Calculations with revPBE, performed in VASP 6.6.1, are used to locate the thickness of a film with (110) faces at which ZnSe (zinc blende) has a minimum direct gap of 2.153 eV, within 0.007 eV. The atomic positions and cell shapes come from a prior relaxation at the LDA level. Calculations are available only at the following settings: 5.9, 7.9, 9.8 and 11.8 Å.

An initial run is made at 9.8 Å, and it gives 2.055 eV. This is too low, and a single run does not show which way to go, so a second run is made at 11.8 Å. It gives 2.002 eV.

The step took the value further from the target, so 7.9 Å, on the opposite side, is tried next. It returns 2.150 eV. With this result inside the tolerance, the search is complete after three runs.